# Locating a desired value of volume per atom among crystals of two elements

To find which of 14 crystals of two elements reaches a volume per atom of 24.98 Å³ to within 1.00 Å³, candidates were calculated in turn using PBE as implemented in VASP.

The candidates are listed below together with their known mean atomic masses.

```
candidate,structure,mean atomic mass (u)
B2P3,P6mm,22.9
Pt3Rh5,I4/mmm,137.5
SrHf,zinc blende,133.1
TaSi3,F-43m,66.3
SbAs,rock salt,98.3
IrB3,I4/mmm,56.2
Mg5Se2,C2/c,39.9
GaN,Pm-3n,41.9
Cs3Sc,Im-3m,110.9
Sn2Te,P6/mmm,121.7
Sn4Se3,P4/nmm,101.7
SbBr,CsCl type,100.8
Ge3Cl,Fm-3m,63.3
InTe4,I4/mmm,125.0
```

Earlier results for crystals of two elements show that those with a higher mean atomic mass mostly have a larger volume per atom, and this trend guided the choice.

The first candidate is SbBr, whose volume per atom comes out as 26.70 Å³. As the value is above the target, SbAs is chosen next for its lower mean atomic mass of 98.3 u, and it gives 24.97 Å³. Its result meets the target of 24.98 Å³ within the tolerance, which identifies it as the crystal sought.